Matching a set elastic constant C12 across crystals of space group P4/mmm

The search covers 8 crystals of space group P4/mmm. Its aim is an elastic constant C12 of 80.61 GPa, within 3.00 GPa. Each step is one calculation with SevenNet-0 in SevenNet 0.13.0.

The volume per atom of every candidate is known from earlier calculations. It is listed below.

```
candidate,volume per atom (Å³)
CaYAsS,24.123
Cs2BaV4O12,20.799
MnAl2Ru,13.426
Y2CoSn8,24.504
SrCaNb2O6,13.466
Tl2PBr,25.213
GdYN2,15.236
Ba2HfTiO6,13.976
```

This search draws on earlier results for crystals of space group P4/mmm. In those, the elastic constant C12 was mostly lower when the volume per atom was larger. The next candidate is chosen accordingly.

The first candidate is Cs2BaV4O12. Its elastic constant C12 comes out as 29.12 GPa. The target is higher. Hence MnAl2Ru is tried, whose volume per atom is smaller at 13.426 Å³. Its value is 78.87 GPa. With this result the search is complete after two runs. This crystal is the answer.